# Finding the strain along [0001] under uniaxial stress that gives Zn (hcp) a target mean nearest-neighbour distance

For Zn (hcp), the mean nearest-neighbour distance should come to 2.618 Å, within 0.001 Å. Calculations with PBEsol in the unnamed plane-wave code determine the strain along [0001] under uniaxial stress needed. Calculations are available only at the following settings: -2, -1, 0, +1 and +2 %.

The first run, at 0 %, gives 2.609 Å. Since the result is too low and one run cannot tell the direction, a second run follows at +2 %. It gives 2.605 Å. Reversing direction, the run at -1 % gives 2.613 Å. Drawing a straight line through the last two results puts the target near -2.9 %. At the nearest setting, -2 %, the result is 2.618 Å. This lies within the tolerance of the target, so the search ends after four runs.